Adjusting thickness of a film with (11-20) faces to reach a specified surface energy in TiMoN2 (P-6m2)

For TiMoN2 (P-6m2), the thickness of a film with (11-20) faces is varied until the surface energy comes to 2.466 J/m², within 0.007 J/m². The calculations use PBEsol in Quantum ESPRESSO. Only the settings 4.3, 5.7, 7.2 and 8.6 Å are available for runs.

The search begins at 4.3 Å, which gives 2.501 J/m². Because the first run sat at the edge of the range and its value was too high, the search can only move in one direction. 5.7 Å is next and yields 2.467 J/m². That meets the target of 2.466 J/m². Search complete.